Searching among single layers that contain sulfur for a crystal with a chosen electron affinity

Which of 12 single layers that contain sulfur has an electron affinity of 4.20 eV, to within 0.10 eV? The electron affinity is calculated for one candidate after another with PBEsol in Quantum ESPRESSO. Relaxation of the structures had been done with PBE before this step. Listed here is band gap for the candidates, as found in earlier calculations.

```
candidate,band gap (eV)
ZrSnS4,0.233
Hf6TeSe10S,0.490
NbReS4,1.215
CuInS2,1.071
MoS2,1.665
HfSnS4,0.283
Ti2SeS3,0.420
WMoTe2S2,1.271
WMoSe2S2,1.573
GeSn2S6,1.203
WS2,1.807
WMoS4,1.712
```

Guiding the choice is a rule from earlier results for single layers that contain sulfur: as band gap rises, electron affinity mostly falls.

Starting with ZrSnS4, the calculation gives 6.36 eV.

Too high. Next is MoS2, whose band gap of 1.665 eV is larger, with a result of 4.31 eV.

Next, WMoS4 is chosen, since its band gap of 1.712 eV lies nearest to the 1.742 eV given by a straight line through the last two results. It gives 4.17 eV.

That matches 4.20 eV closely enough, so the search stops after three runs.